**Searching crystals of space group P-62m for a given elastic constant C12**

Problem: 9 crystals of space group P-62m are candidates for an elastic constant C12 of 137.92 GPa, within 7.00 GPa. We calculate them one by one with PBE in VASP. Start from volume per atom, known for each candidate from earlier calculations.

| candidate | volume per atom (Å³) |
|---|---|
| TaP | 18.1 |
| Lu3CuTe2S3 | 36.5 |
| NaS | 22.9 |
| Mg4PBr5 | 29.1 |
| Sc3CuTe2S3 | 33.2 |
| TaN | 11.5 |
| Ta2WN3 | 11.4 |
| Mg4PI5 | 35.8 |
| TaAs | 20.3 |

Earlier results for crystals of space group P-62m show that a larger volume per atom mostly goes with a lower elastic constant C12. This guides the choice.

The first candidate is NaS, with an elastic constant C12 of 19.64 GPa. The result is below the target, so we move to a smaller volume per atom and take Ta2WN3, at 11.4 Å³. Result: 258.01 GPa. By a straight line through the last two points, the target needs a volume per atom near 17.2 Å³. TaP, with 18.1 Å³, is closest among the rest and yields 139.72 GPa. TaP meets the target with 139.72 GPa, after three runs.